Using MACE-MPA-0 in MACE 0.3.16, we search for the biaxial strain in the (110) plane that gives Ba6SiGeO10 (I-42m) a strain normal to the plane of 0.83 %, within a tolerance of 0.09 %. Only the settings -1, -0.5, +0.5 and +1 % can actually be computed here.

A first run at -0.5 % comes out at 0.43 %. So far the result is too low. We know that a crystal that is stretched in a plane usually gets thinner across it. That points us to -1 %, and this run gives 0.86 %. This is within the tolerance, and no further runs are needed.